# Selection from crystals that contain indium by elastic constant C44

Target: an elastic constant C44 of 46.59 GPa within 1.00 GPa, among 9 crystals that contain indium. Each candidate was calculated individually with SevenNet-l3i5 using SevenNet.

Earlier calculations give the following values of the formation energy for the candidates.

| candidate | formation energy (eV/atom) |
|---|---|
| In2CO (R-3m) | 0.0167 |
| TiIn3O6 (R3) | -1.8608 |
| InAu2Pd (P3m1) | -0.1176 |
| Lu2GaInO6 (R3) | -2.6347 |
| ScIn3N4 (P3m1) | -0.3678 |
| InTlAs2 (P-4m2) | -0.0515 |
| In4P3N (P-43m) | -0.0615 |
| In2SbP (R-3m) | -0.0304 |
| Ga2In2SbAs3 (R3m) | -0.2082 |

The choice of candidates relied on earlier results for crystals that contain indium, in which the elastic constant C44 is mostly lower where the formation energy is higher. Starting with In4P3N, the elastic constant C44 comes out as 34.29 GPa. Since the value falls short of the target, ScIn3N4 was taken next because of its lower formation energy of -0.3678 eV/atom. The result is 43.08 GPa. The result is too low. The next candidate, TiIn3O6, has a lower formation energy (-1.8608 eV/atom) and gives 47.15 GPa. This crystal meets the criterion, and the search stops here.